Screening crystals that contain silicon for a given maximum zone-centre phonon frequency without LO shift

Which of 11 crystals that contain silicon has a maximum zone-centre phonon frequency without LO shift of 1098.43 cm⁻¹, within 30.00 cm⁻¹? We compute the maximum zone-centre phonon frequency without LO shift one candidate at a time with LAK in VASP.

Earlier calculations give the mean nearest-neighbour distance of each candidate:

| candidate | structure | mean nearest-neighbour distance (Å) |
|---|---|---|
| HfSi2GeO8 | Immm | 1.829 |
| HfPtSi | half-Heusler | 2.641 |
| TaNiSi | half-Heusler | 2.462 |
| NiSi2 | fluorite | 2.347 |
| CoSi2 | fluorite | 2.314 |
| SiGe | R-3m | 2.417 |
| TiSiO4 | F-43m | 1.649 |
| RuSi | CsCl type | 2.537 |
| SnSiO4 | F-43m | 1.658 |
| HfNiSi | half-Heusler | 2.512 |
| SiGe | zinc blende | 2.432 |

For crystals that contain silicon, earlier results mostly pair a larger mean nearest-neighbour distance with a lower maximum zone-centre phonon frequency without LO shift, and this guides the search. First up is TaNiSi: 294.64 cm⁻¹. Too low. Next is TiSiO4, with the smaller mean nearest-neighbour distance of 1.649 Å, giving 1098.78 cm⁻¹. That is within tolerance. This crystal is the one looked for, and the search ends.